We want to know the biaxial strain in the (001) plane for which the in-plane stress of ZrNiSi2 (Pmn2_1) comes to 2.5 GPa within 0.3 GPa. Calculations with MACE-MPA-0, carried out in MACE, will tell us. You are limited to the settings -1, -0.5, +0.5 and +1 %, and no runs can be made at values in between.

The first calculation, at -1 %, yields -2.6 GPa. Since the value is too low and more stretching needs more tensile stress, there is no need to test settings on the other side. The next run, at +0.5 %, produces 1.3 GPa. A straight line through the last two runs reaches the target at about +0.96 %. The nearest available setting is +1 %, and it gives 2.5 GPa. This meets the target of 2.5 GPa within the tolerance, and the search is complete.